### How a crystal with a target maximum zone-centre phonon frequency without LO shift is picked out from crystals of space group Pbam

The question is which of 9 crystals of space group Pbam has a maximum zone-centre phonon frequency without LO shift of 806.0 cm⁻¹, within 20.0 cm⁻¹. It is answered by calculating the maximum zone-centre phonon frequency without LO shift of the candidates one by one, with PBEsol in VASP.

For all candidates, the mean atomic mass is known in advance. It is given in the table below.

```
candidate,mean atomic mass (u)
Ta2O5,63.13
Zn2SiO4,31.83
RbTe,106.53
Cs2HgSe2,124.87
BaTa2O6,66.14
Sr2PbO4,63.78
Ta2S5,74.60
Cs2HgTe2,144.32
Ca2PbO4,50.19
```

From earlier results it is known that, for crystals of space group Pbam, the maximum zone-centre phonon frequency without LO shift is mostly lower when the mean atomic mass is higher. This rule, which is limited to crystals of space group Pbam, is followed here.

The first candidate is Ta2S5, for which a maximum zone-centre phonon frequency without LO shift of 489.3 cm⁻¹ is obtained. The value is too low. The next candidate is therefore Zn2SiO4, whose mean atomic mass of 31.83 u is lower, and 792.6 cm⁻¹ is found for it. The target, 806.0 cm⁻¹, is met within the tolerance, so the search ends with this crystal after two runs.